# Finding the share of Te replaced by S that gives VMo3Te8 (Pm) a chosen mean nearest-neighbour distance

Which share of Te replaced by S gives VMo3Te8 (Pm) a mean nearest-neighbour distance of 2.449 Å, within 0.020 Å? This is found by calculation, with r2SCAN+D3(BJ) in VASP. No setting other than 0, 37.5, 50, 75 and 100 % can be run.

The first run, at 50 %, gives 2.500 Å. The value is above the target. With only one run the direction is unclear, so 75 % is tried next, giving 2.436 Å. This is close enough, and the search ends. By interpolation, the setting for exactly 2.449 Å is about 69.9 %.